For Lu2TaNbO8 (Immm), we want a density of 8.255 g/cm³ (within 0.010 g/cm³) and ask which strain along [001] under uniaxial stress gives it. Calculations with PBEsol in VASP were used to find out. Only the settings -1.2, 0, +1.2 and +2.4 % were possible for the runs.

The run at 0 % comes out at 8.178 g/cm³. Our current value is too low. From physics we expect that stretching a crystal usually lowers its density. Following that, we chose -1.2 %, and it gave 8.255 g/cm³. This is close enough to 8.255 g/cm³, and we are done after two runs.